## Finding the strain along [001] under uniaxial stress that gives Mg3SnTe2Se2 (Pmmm) the volume per atom we want

Suppose we want the volume per atom of Mg3SnTe2Se2 (Pmmm) to be 25.63 Å³, give or take 0.01 Å³. What strain along [001] under uniaxial stress is needed? Calculations with r2SCAN, using VASP, will tell us. Runs are possible at 0, +0.75, +1.5 and +2.25 %, and at no other settings in between or beyond these.

The first run, at 0 %, gives 25.34 Å³.

At the moment the value is too low. It helps to recall that stretching a crystal usually gives it more volume. Following this, we choose +1.5 %, and the result is 25.53 Å³.

A straight line through the last two runs reaches the target at about +2.29 %. The nearest setting available is +2.25 %, which gives 25.63 Å³.

This is near enough to 25.63 Å³, so we stop after three runs.